The aim here is to find the biaxial strain in the (001) plane at which the band gap of Mg2As2O7 (C2/m) equals 2.84 eV to within 0.01 eV. The calculations use PBEsol as implemented in SIESTA. Calculations are available only at -2, -1, 0, +1 and +2 %.

The first run, at 0 %, gives 2.82 eV. The value falls short of the target, but one run alone does not reveal the direction to go. A second run at -2 % gives 2.92 eV. Because the target lies between the values at -2 % and 0 %, the search continues at -1 %, where the result is 2.87 eV. The neighbouring settings -1 % and 0 % give results on either side of 2.84 eV, both outside the tolerance. No setting in the search satisfies it. The best available is 0 %, with 2.82 eV, while a linear estimate puts the target at about -0.4 %.